### Looking among crystals of space group R3m for a given mean nearest-neighbour distance

Aim: find which of 11 crystals of space group R3m reaches a mean nearest-neighbour distance of 2.6514 Å, give or take 0.0200 Å. Method vdW-DF-cx, program SIESTA 5.4.2, one crystal at a time. For all candidates the mean atomic mass is known beforehand, as listed here:

| candidate | mean atomic mass (u) |
|---|---|
| Al5Sb3As2 | 65.0 |
| GePbSeS | 97.7 |
| MgZn4Se2S3 | 54.0 |
| ZrSiC2 | 35.8 |
| In5Sb3As2 | 108.9 |
| ZnHgSeS | 94.3 |
| In2SbP | 95.6 |
| LiCrSeS | 42.5 |
| GaInSbN | 80.1 |
| Ga5Sb3As2 | 86.4 |
| Zn3Cd5Se7S | 83.9 |

My choice follows earlier results for crystals of space group R3m, in which a higher mean atomic mass mostly came with a larger mean nearest-neighbour distance.

The first crystal I calculate is ZnHgSeS, with a mean nearest-neighbour distance of 2.4298 Å. Too low. I switch to a higher mean atomic mass, choosing In5Sb3As2 at 108.9 u: 2.7374 Å. Taking the last two results as a straight line, the target lies at a mean atomic mass near 104.8 u, so I calculate GePbSeS (97.7 u) next: 2.8319 Å. Against the rule of thumb, GePbSeS takes me further from the target. The mean atomic mass alone does not decide it, and I go on. Since the value is too high, I pick In2SbP, whose mean atomic mass is lower at 95.6 u. Result: 2.6431 Å. This crystal meets the target of 2.6514 Å, and the search is over.